Which strain along [0001] under uniaxial stress gives LiAlO2 (R-3m) a mean nearest-neighbour distance of 1.9579 Å, within 0.0008 Å? This is found by calculation, with PBEsol in Quantum ESPRESSO. The choice is restricted to -4.5, -3, -1.5 and 0 %.

The search begins at 0 %, which gives 1.9633 Å.

-3 % is tried next because the value so far is too high and stretching a crystal usually moves its atoms apart. The result is 1.9522 Å.

A straight line through the last two runs reaches the target at about -1.5 %. The nearest available setting, -1.5 %, gives 1.9576 Å.

That meets the target of 1.9579 Å within the tolerance, so no further runs are needed.

All runs described above, in the order they were made:

```
strain (%)  mean nearest-neighbour distance (Å)
0                                        1.9633
-3                                       1.9522
-1.5                                     1.9576
```